At which biaxial strain in the (100) plane does the strain normal to the plane of W3MoSe4S4 (Cm) come to -0.425 %, within 0.040 %? Calculations with GFN1-xTB in tblite are used to answer this. Runs can be performed at -1.6, -0.8, +0.8 and +1.6 %, and at no other setting.

Run 1 is made at -1.6 % and gives 0.430 %. It is known that a crystal that is stretched in a plane usually gets thinner across it. As the value was too high, the search moved to -0.8 %, and the result was 0.214 %.

The linear estimate from the last two runs is about +1.57 %. The run is made at +1.6 %, the nearest available setting, and gives -0.439 %. This meets the target within the tolerance. In total, three runs were needed.